The formation energy of crystals that contain tungsten and the search for a target value

This section identifies which of 11 crystals that contain tungsten has a formation energy of -0.7034 eV/atom, within 0.0300 eV/atom. We calculated candidates one by one with rev-vdW-DF2 in VASP. The candidates and their mean nearest-neighbour distance, taken from earlier calculations, are given below.

```
candidate         mean nearest-neighbour distance (Å)
ReW2MoSe8 (Pmm2)                               2.5330
VWTe2S2 (P-6m2)                                2.5591
TiWS4 (Cm)                                     2.4116
W2Se3S (P-6m2)                                 2.5143
Pt3WTe8 (Imm2)                                 2.7156
ReWMo2Te8 (Pmm2)                               2.7164
WMoTe3Se (C2/m)                                2.6399
NbWSe4 (Cm)                                    2.5576
ZrHfWSe6 (P3m1)                                2.6405
V3WTe6Se2 (P3m1)                               2.6613
WMo3Te4Se3S (Pm)                               2.5708
```

The choice of candidates followed a trend from earlier results for crystals that contain tungsten. In these, the mean nearest-neighbour distance and the formation energy mostly rise together.

ReWMo2Te8 was calculated first. It gives -0.0972 eV/atom. To lower the result, we chose NbWSe4, whose mean nearest-neighbour distance is smaller (2.5576 Å). This gives -0.7073 eV/atom. The result is within the tolerance, so the search ends with this crystal after two runs.